# Which of the crystals with the wurtzite structure has the wanted minimum direct gap

I searched 11 crystals with the wurtzite structure for a minimum direct gap of 0.753 eV, allowing 0.100 eV either way, calculating one candidate at a time with PW91 in FLEUR. Before these calculations, the crystal structures were relaxed with PBEsol. The mean atomic mass of each candidate was already known. I list it below.

| candidate | mean atomic mass (u) |
|---|---|
| SiGe | 50 |
| AlSb | 74 |
| SnC | 65 |
| GaN | 42 |
| CdTe | 120 |
| AlN | 20 |
| AlP | 29 |
| LiCl | 21 |
| CuCl | 49 |
| CuI | 95 |
| AlAs | 51 |

Earlier results show that, among crystals with the wurtzite structure, a higher mean atomic mass mostly goes with a smaller minimum direct gap. This guided which candidate I tried next.

The search began with AlAs, which gave a minimum direct gap of 1.778 eV.

That is too high, so I moved to a crystal with a higher mean atomic mass: SnC, at 65 u. It gave 0.971 eV.

A linear estimate from the last two results points to a mean atomic mass of about 69 u. Among those left, AlSb with 74 u comes closest, and its result was 1.008 eV.

Against the rule of thumb, AlSb took the value further from the target. The mean atomic mass evidently does not decide everything, but I continued the search. To bring the value down, I turned to a crystal with a higher mean atomic mass. That was CuI, at 95 u, which gave 1.313 eV.

The result for CuI moved away from the target, against the rule of thumb, so the mean atomic mass is not all that counts here. I carried on with the search regardless. To bring the value down, I turned to a crystal with a higher mean atomic mass. That was CdTe, at 120 u, which gave 0.734 eV.

Since this result is within the tolerance, I stopped here. This is the crystal the search was for.